This search covers 13 crystals that contain gold, and the aim is a density of states near the Fermi level of 1.17 states/eV per atom within 0.02 states/eV per atom. Candidates are calculated one by one with LAK in VASP 6.6.1. The following table gives the mean atomic mass of each candidate, which is already known.

| candidate | structure | mean atomic mass (u) |
|---|---|---|
| LiCuAu | Imma | 89.2 |
| TiAu | P4/nmm | 122.4 |
| Mg5Au | R32 | 53.1 |
| InNiAu2Sn | P3m1 | 137.2 |
| AlAuTe2 | P-3m1 | 119.8 |
| Ga2Au | antifluorite | 112.1 |
| VAu | P4/nmm | 124.0 |
| MgAu2 | I4/mmm | 139.4 |
| MgAuN | half-Heusler | 78.4 |
| ZnAuAs | half-Heusler | 112.4 |
| AuW | CsCl type | 190.4 |
| SrAu2Si2 | I4/mmm | 107.5 |
| Cu3Au3Sn2 | R-3m | 127.4 |

Earlier results for crystals that contain gold show that those with a higher mean atomic mass mostly have a higher density of states near the Fermi level, and this guides the choice. A first calculation, for MgAu2, yields a density of states near the Fermi level of 0.30 states/eV per atom. This is too low, so a crystal with a higher mean atomic mass is next: AuW, with 190.4 u. It gives 1.18 states/eV per atom. Thus the crystal being looked for is found after two runs.